**Target volume per atom: a search among crystals that contain manganese**

Which of these 13 crystals that contain manganese has a volume per atom of 13.66 Å³, to within 0.30 Å³? We find out by calculating candidates one after another with PBE+U in VASP 6.6.1.

We already have the mean atomic mass for all candidates, as shown in the table.

| candidate | structure | mean atomic mass (u) |
|---|---|---|
| Gd2Mn9Cr3As7 | P-6 | 71 |
| Rb3MnGe2O7 | C2/c | 44 |
| Li6Mn2GeF18 | P321 | 21 |
| MnFe2Co2O8 | C222_1 | 32 |
| Gd3MnGaS7 | P6_3 | 68 |
| Rb3VMn2O8 | P-3m1 | 39 |
| BaNd2Mn2O7 | I4/mmm | 54 |
| NaMn2PbF9 | C2/c | 39 |
| KErMnO4 | P4/nmm | 46 |
| V2MnP4O14 | P-1 | 24 |
| SrCaMn4O8 | Immm | 34 |
| V3MnO6F2 | Amm2 | 28 |
| Mn2Ir2O7 | Fd-3m | 55 |

Among crystals that contain manganese, those with a higher mean atomic mass mostly have a larger volume per atom as well, judging by earlier results. That shapes which candidate we try. Our first run is on Rb3VMn2O8, which gives 16.20 Å³. Since the value is too high, we try V3MnO6F2, which has a lower mean atomic mass of 28 u. Result: 10.89 Å³. A straight line through the last two results puts the target at a mean atomic mass of about 34 u. Of the crystals left, SrCaMn4O8 comes nearest, at 34 u, and it gives 13.57 Å³. That matches the target of 13.66 Å³, and the search ends with this crystal.